The aim is an ionisation energy of 7.74 eV (within 0.10 eV) among 8 films that contain germanium. optB88-vdW calculations in CP2K treat one candidate at a time. Geometry relaxation had been carried out with PBE before these calculations.

The table below lists the band gap of each candidate, known from earlier calculations.

| candidate | crystal structure | film | band gap (eV) |
|---|---|---|---|
| Ge2SnTeSe2(11-20) | P3m1 | 6.2 Å | 0.690 |
| GeO2(001) | – | 9 Å, O at the surface | 0.512 |
| Ge4SnC(11-20) | P3m1 | 7.8 Å | 0.171 |
| GeSn(110) | zinc blende | 4.4 Å, H-capped | 1.439 |
| ZnGeN2(100) | Pna2_1 | 5.5 Å | 1.456 |
| TiGe2O6(001) | C2 | 11.7 Å | 3.523 |
| Pt3Ge2(100) | Cmcm | 3.5 Å | 0.207 |
| SiGeO4(001) | P2_1 | 14.3 Å | 2.586 |

Within films that contain germanium, previous results link a larger band gap mostly to a higher ionisation energy. The next candidate is chosen with this in mind.

For Ge4SnC(11-20), the first candidate, the calculated ionisation energy is 4.56 eV.

Since the value is too low, SiGeO4(001) is tried next, having a larger band gap of 2.586 eV. It yields 8.27 eV.

A smaller band gap is needed, and ZnGeN2(100) (1.456 eV) is calculated next, returning 5.91 eV.

Combining the completed calculations with the search criterion places the band gap of the sought crystal between 1.456 eV and 2.586 eV. None of the untested candidates lies within this window. Among the crystals computed so far, SiGeO4(001) came closest, with 8.27 eV.